For Zn3Be2Se2S3 (R3m), the band gap depends on the biaxial strain in the (0001) plane. The search seeks a band gap of 1.90 eV, within 0.01 eV. The calculations use VASP 6.6.1 with PBEsol. Calculations are available only at -2.25, -1.5, -0.75 and 0 %.

A first calculation at 0 % yields 2.01 eV. A result that is too high at an extreme setting leaves settings on one side only. The search therefore continued with -1.5 %. This run gave 1.90 eV. The result lies within the tolerance. No further runs were needed.